Which of 11 crystals of the WC type has a bulk modulus of 307 GPa, within 7 GPa? We calculate the bulk modulus for one candidate at a time with PBEsol in the unnamed plane-wave code. Earlier calculations give the volume per atom of each candidate:

| candidate | volume per atom (Å³) |
|---|---|
| TaN | 10.63 |
| NbC | 11.35 |
| RuW | 14.53 |
| TaC | 11.31 |
| VN | 8.34 |
| LaLu | 31.06 |
| WC | 10.29 |
| CuIr | 13.01 |
| CuRh | 12.70 |
| WP | 14.26 |
| WN | 10.06 |

For crystals of the WC type, earlier results show that a larger volume per atom mostly goes with a lower bulk modulus. This guides the choice.

1. The first calculation, for WP, gives a bulk modulus of 259 GPa.
2. The value is too low. Next comes NbC, whose volume per atom is smaller, at 11.35 Å³. It gives 287 GPa.
3. A straight line through the last two results puts the target at a volume per atom of about 9.27 Å³. The closest remaining candidate is WN, at 10.06 Å³. It gives 406 GPa.
4. The result exceeds the target, so a larger volume per atom is needed. TaC has 11.31 Å³ and gives 311 GPa.

That matches the target of 307 GPa. The search ends here.